The search covers 13 crystals that contain bismuth, looking for a mean nearest-neighbour distance of 2.13 Å within 0.05 Å. I calculated the mean nearest-neighbour distance for one candidate at a time, with LAK in VASP. The mean atomic mass of every candidate was known beforehand. Here it is:

```
candidate,structure,mean atomic mass (u)
La2AlBiO6,P4/mmm,61.0
Zr5Bi3Sb,P6_3/mcm,133.9
K2Ca2BiAs,P4mm,73.7
Pd2SnBi,P-6m2,135.1
Mg2Bi2O7,C2/m,52.6
LaTi2BiO6,P4/mmm,54.0
In2BiP,R3m,117.4
La2ScBiO6,Fm-3m,62.8
SnPbBiSbCl2O4,Amm2,79.2
BiTe,rock salt,168.3
BiVO4,I4_1/amd,54.0
Ba3Ca3InBiO2,P-4m2,88.8
Ti2Bi2O7,Fd-3m,56.9
```

For crystals that contain bismuth, earlier results suggest a trend: the mean atomic mass and the mean nearest-neighbour distance tend to rise together, so those with a higher mean atomic mass mostly have a larger mean nearest-neighbour distance. This guides which one to pick.

The search begins with Ba3Ca3InBiO2. Its mean nearest-neighbour distance is 2.79 Å. This is more than the target, which points toward a lower mean atomic mass. Mg2Bi2O7, with 52.6 u, gives 2.03 Å. From a linear estimate based on the last two results, a mean atomic mass of about 57.4 u is needed. Among the remaining crystals Ti2Bi2O7, at 56.9 u, is nearest to that. It gives 2.07 Å. Too low, so the next choice is a crystal whose mean atomic mass is higher. That is La2AlBiO6, at 61.0 u, and it comes out at 2.14 Å. This crystal is the answer, since its result is within the tolerance of the target.